NiCu4Ag2 (I4mm): adjusting pressure to reach a required density

The task is to find the pressure at which NiCu4Ag2 (I4mm) has a density of 10.06 g/cm³, to within 0.04 g/cm³. Calculations with PET-OMat-S, run in UPET, are used for this. The admissible settings are 0, 4, 8, 12 and 16 GPa, and no values between them are computed.

At 0 GPa, the starting point, the result is 9.40 g/cm³. The value so far is too low. Since pressure raises the density, the next setting is 4 GPa, which gives 9.68 g/cm³.

The last two results, joined by a straight line, meet the target at about 9.4 GPa. At 8 GPa, the available setting closest to this, the result is 9.93 g/cm³. The change was in the right direction but too small. Going on to 12 GPa gives 10.15 g/cm³. Thus no setting qualifies. The target of 10.06 g/cm³ is bracketed by 8 GPa and 12 GPa, adjacent in the list of settings, and both fall outside the tolerance. Closest: 12 GPa, with 10.15 g/cm³. Linear interpolation between the two results: about 10.4 GPa.

All runs described above are collected in the following table in the order of execution.

| pressure (GPa) | density (g/cm³) |
|---|---|
| 0 | 9.40 |
| 4 | 9.68 |
| 8 | 9.93 |
| 12 | 10.15 |